Calculations with revPBE, carried out in SIESTA 5.4.2, are used to find the biaxial strain in the (010) plane that brings the strain normal to the plane of Co2NiRuSi8 (C2/m) to -1.14 %, within 0.10 %. The data cover the settings -1, -0.5, +0.5 and +1 % and no others.

The search begins at -1 %, with a result of 1.07 %.

At this point the value is too high. From physics, a crystal that is stretched in a plane usually gets thinner across it, so -0.5 % comes next, with a result of 0.53 %.

The last two runs, joined by a straight line, point to roughly +1.05 %. +1 % is the closest setting available and yields -1.16 %.

The search is complete after three runs, since the result lies within the tolerance.